Here we search among 9 crystals of three elements for a band gap of 4.06 eV. A result within 0.10 eV counts as a match. We calculate the candidates one after another with GLLB-SC in GPAW. The crystal structures used here were relaxed beforehand with a different method, PBEsol. We already know the mean atomic mass of every candidate. It is shown in the table below.

```
candidate     structure  mean atomic mass (u)
Si3Ge3N8             R3                    30
GaPO4            C222_1                    27
BaHgO2             R-3m                    92
Ta3NbO10             Pm                    57
RbKS3            Cmc2_1                    44
GaAgO2         P6_3/mmc                    52
Mg3Al2N4           C2/c                    20
HfPtGe     half-Heusler                   149
Ge3Sn3N8           R-3m                    49
```

Let us use what is already known about crystals of three elements. For these crystals, earlier results show that a higher mean atomic mass mostly comes with a smaller band gap, and this helps us decide which candidate to try.

1. The first candidate is RbKS3. Its band gap comes out as 2.84 eV.
2. Too low. So the next pick has a lower mean atomic mass. Mg3Al2N4, with 20 u, gives 4.94 eV.
3. If we draw a straight line through the last two results, it reaches the target at a mean atomic mass of roughly 30 u. The closest remaining candidate is Si3Ge3N8 (30 u), which gives 4.83 eV.

Here the search stops without a result. If we follow the rule that guided it and look at the values gathered so far, the mean atomic mass we are after should be between 30 u and 44 u. No untried candidate sits inside those bounds. Of all the crystals we computed in three runs, Si3Ge3N8 came closest, with a value of 4.83 eV.